At which strain along [001] under uniaxial stress does the Fermi velocity of Ni2Pd (Immm) come to 2.347 ×10⁵ m/s, within 0.004 ×10⁵ m/s? We run PBE calculations in VASP to find out. We restrict the search to -0.75, 0, +0.75 and +1.5 %, since the setup allows runs at these settings only.

The first run, at +1.5 %, gives 2.291 ×10⁵ m/s. At the outermost setting the first run gives a value that is too low. The remaining candidates all lie on one side, and the next run, with 0 %, gives 2.346 ×10⁵ m/s. This falls within the tolerance, which completes the search in two runs.